Let us find, among 11 crystals of space group Amm2, one whose mean nearest-neighbour distance is 1.5987 Å within 0.0300 Å. We calculate the candidates one by one with PBE in GPAW. The candidates and their known mean atomic mass are as follows.

| candidate | mean atomic mass (u) |
|---|---|
| SrTiO3 | 37 |
| Pd2Pt4Ge3 | 135 |
| Ta3Nb3Zn4 | 108 |
| NbWSi4 | 65 |
| Zr3TiSe8 | 79 |
| LiBC5 | 11 |
| TiGeO3 | 34 |
| Ba8Bi2AsP | 135 |
| Hf3CoPd2Ge3 | 114 |
| Mn3FeRu2As3 | 72 |
| Nb7WCN5 | 65 |

Earlier results for crystals of space group Amm2 show that those with a higher mean atomic mass mostly have a larger mean nearest-neighbour distance. We use this to guide the choice.

The first candidate is Hf3CoPd2Ge3. Its mean nearest-neighbour distance comes out as 2.5670 Å.

That's above the target. Next is TiGeO3, whose mean atomic mass is lower at 34 u, and it gives 1.8621 Å.

Too high a result points to a lower mean atomic mass, and LiBC5, at 11 u, is calculated next, yielding 1.5869 Å.

So this crystal is the one we were looking for.